## Finding the share of Se replaced by S that gives Bi2Te2Se (single layer) the wanted electron affinity

For Bi2Te2Se (single layer), we search for the share of Se replaced by S that gives an electron affinity of 3.679 eV within 0.007 eV, calculating each setting with PBE in CP2K. Keep in mind that the geometries come from a PBEsol relaxation carried out beforehand. Keep in mind that calculations are available only at 0, 33.3, 66.7 and 100 %, so the answer has to be one of these settings.

The first run, at 66.7 %, gives 3.701 eV. Since the result lies above the target and a single run shows no trend, we add a run at 100 %. It gives 3.667 eV. The search ends without a match. The neighbouring settings 66.7 % and 100 % give results on either side of 3.679 eV, and both fall outside the tolerance. Of the two, 100 % comes closest, at 3.667 eV. Interpolating linearly between them puts the target at about 88 %.